Out of 11 crystals of the Cu3Au type that contain nickel, we want the one with a Young's modulus of 245 GPa, give or take 3 GPa. Each candidate gets its own MEAM run in LAMMPS.

Earlier calculations gave the mean nearest-neighbour distance for every candidate. The table lists them.

| candidate | mean nearest-neighbour distance (Å) |
|---|---|
| MnNi3 | 2.518 |
| CoNi3 | 2.495 |
| Co3Ni | 2.496 |
| Ni3Cu | 2.506 |
| NiPd3 | 2.705 |
| Ni3Pt | 2.567 |
| TiNi3 | 2.569 |
| Ni3Pd | 2.577 |
| NiPt3 | 2.710 |
| FeNi3 | 2.513 |
| NiCu3 | 2.539 |

Earlier results on crystals of the Cu3Au type that contain nickel tell us something. Mean nearest-neighbour distances and Young's moduli mostly move in opposite directions there. A larger mean nearest-neighbour distance points to a lower Young's modulus. That guides the search.

The first run is NiPt3, and it gives 207 GPa. That's below the target. We go for a smaller mean nearest-neighbour distance: Ni3Pd, with 2.577 Å. Result: 207 GPa. The value is too low, so we move to a smaller mean nearest-neighbour distance. We take Co3Ni (2.496 Å) and get 256 GPa. A linear estimate from the last two results says: mean nearest-neighbour distance near 2.514 Å. The nearest candidate left is FeNi3, with 2.513 Å. Result: 243 GPa. Good. This is the crystal we wanted.